At which share of In replaced by Ga does In2AsP (Pmn2_1) attain a Young's modulus of 102.83 GPa, within 2.00 GPa? The question was addressed by a series of PBEsol calculations in the unnamed code. No settings other than 0, 25, 50, 75 and 100 % are accessible in the calculations.

The search was started at 50 %, where a value of 92.15 GPa was obtained.

The value falls short of the target, and with a single point the direction of change is unknown. A second calculation at 75 % gave 103.51 GPa.

This is within the tolerance of the target, and the search was ended after two runs.

Interpolation between the runs indicates that exactly 102.83 GPa would be reached at about 73.5 %.